# Determination of the biaxial strain in the (001) plane that yields a target volume per atom in Zr3HfO8 (Amm2)

This study seeks the biaxial strain in the (001) plane that brings the volume per atom of Zr3HfO8 (Amm2) to 10.74 Å³, within 0.03 Å³, by means of PET-MAD-S 1.6+D3(BJ) calculations with UPET 0.3.1. Runs could be performed exclusively at -3, -2, -1 and 0 %, and no intermediate settings were considered.

An initial calculation at 0 % yields 11.15 Å³. The value obtained so far is too high. Since stretching a crystal usually gives it more volume, the next run used -1 %, which gave 10.97 Å³.

A linear estimate from the last two runs gives about -2.3 %. The nearest setting that can be used is -2 %, yielding 10.80 Å³. The result approached the target without attaining it, and the next setting, -3 %, lies further on. It returns 10.64 Å³. Although -3 % and -2 % are neighbouring settings whose results enclose the target of 10.74 Å³, both remain outside the tolerance. The search therefore ends without a match. The closest result, 10.80 Å³, belongs to -2 %, and interpolation suggests that the target would be reached at about -2.4 %.

A summary of all runs, arranged in the order in which they were made, is provided below.

| strain (%) | volume per atom (Å³) |
|---|---|
| 0 | 11.15 |
| -1 | 10.97 |
| -2 | 10.80 |
| -3 | 10.64 |